Question: which of the 10 crystals that contain copper has a density of 10.4 g/cm³, within 0.2 g/cm³? The density is calculated with PET-OMat-S in UPET, one candidate at a time. The mean atomic mass of each candidate is already known:

```
candidate   structure  mean atomic mass (u)
YCu5           P6/mmm                  67.8
Cu8Se3S5         P3m1                  56.6
Al2Ni3Cu3        Pmm2                  52.6
AlCu2Ag         F-43m                  65.5
InTlCo2Cu2      P-6m2                  94.0
Al2Cu            Cmcm                  39.2
TlCuS2          P-4m2                  83.0
Co2NiCu3        P-3m1                  61.2
TiTaCuRu         P4mm                  98.4
CuAg           P2_1/m                  85.7
```

Among crystals that contain copper, a higher mean atomic mass has mostly gone with a higher density in earlier results. The choice of candidate follows this trend. First, Al2Ni3Cu3. Result: 7.4 g/cm³. Since the last result is too low, the next candidate has a higher mean atomic mass: TlCuS2, at 83.0 u, giving 6.0 g/cm³. Result for TlCuS2: further from the target, against expectation from mean atomic mass. The search continues nonetheless. Since the last result is too low, the next candidate has a higher mean atomic mass: TiTaCuRu, at 98.4 u, giving 10.9 g/cm³. The last two results, joined by a straight line, place the target near a mean atomic mass of 96.8 u. InTlCo2Cu2, with 94.0 u, comes nearest and gives 10.4 g/cm³. The result matches the target 10.4 g/cm³, so this is the crystal looked for. The search stops after four runs.